At which strain along [110] under uniaxial stress does the minimum direct gap of SnO2 (rutile) reach 0.78 eV, within 0.01 eV? Calculations with LDA in PySCF answer this. Before the calculations, all structures were relaxed with HSE06. Calculations are available only at -0.8, 0, +0.8 and +1.6 %.

At +1.6 %, the first result is 0.74 eV. A result that is too low at an extreme setting leaves settings on one side only. The search therefore continued with 0 %. This run gave 0.82 eV. The last two runs define a straight line. It meets the target at about +0.80 %. The next run is at +0.8 %, the nearest setting. The result is 0.78 eV. This is within the tolerance, and the search ended.